Calculations with EAM in LAMMPS were used to find the pressure that brings the change in volume per atom of Al3Pt2 (P-3m1) to -9.86 % within 0.30 %. Calculations are available only at 4, 8, 12 and 16 GPa.

At 8 GPa, the first calculation yields -5.76 %. The result lies above the target. A second run at 12 GPa, needed to establish the direction, gives -7.98 %. Drawing a straight line through the last two points places the target at about 15.4 GPa. The run at 16 GPa, the nearest available setting, gives -9.93 %. The deviation from the target of -9.86 % is within the tolerance, and the search ends after three runs.